Using rev-vdW-DF2 in VASP, we searched for the share of Te replaced by S giving a density of 6.45 g/cm³ for WMo3Te8 (Pmm2), to within 0.10 g/cm³. Only the settings 0, 25, 75 and 100 % were accessible to the calculations.

Starting at 100 %, we obtained 5.64 g/cm³. With the first run at one end of the range and its value too low, the remaining settings all lay on one side. We ran 25 % next and obtained 7.57 g/cm³. A linear estimate from the last two runs put the target near 69 %, so we ran at 75 %, the closest setting available. It gave 6.40 g/cm³. This met the target of 6.45 g/cm³ within the tolerance after three runs in total.